**Share of Ga replaced by Al as a handle on the lattice parameter c of Ga2O3 (R-3c)**

Here's the question: at which share of Ga replaced by Al does the lattice parameter c of Ga2O3 (R-3c) reach 13.35 Å, to within 0.03 Å? We answer it with PET-OMat-S calculations in UPET 0.3.1. Our options for the calculation are 0, 25, 50, 75 and 100 %. Any answer has to be one of these.

Our first run is at 0 %, and it returns 13.63 Å. Look at where we started: an end of the range, and the value was already too high. Only one direction is left, so we go to 25 %, which gives 13.49 Å. A linear estimate from the last two runs points to about 50 %. Taking the nearest available setting, 50 %, we get 13.33 Å. Here the result is inside the tolerance, and the search is done after three runs.